# Finding the biaxial strain in the (100) plane at which CoCuSi2 (Pmn2_1) has the desired volume per atom

For CoCuSi2 (Pmn2_1), the biaxial strain in the (100) plane is sought at which the volume per atom equals 12.494 Å³ to within 0.010 Å³. The calculations use PBE in GPAW. Only the settings -2.25, -1.5, -0.75 and 0 % are available for runs.

A first run is made at -0.75 %. It gives 12.563 Å³. It is known that stretching a crystal usually gives it more volume. With the current value too high, this points to -2.25 % as the next setting, which gives 12.417 Å³.

From a straight line through the last two points, about -1.46 % is expected to meet the target. The nearest setting is -1.5 %, and it gives 12.492 Å³. The result lies within the tolerance of the target value, so the search is complete after three runs.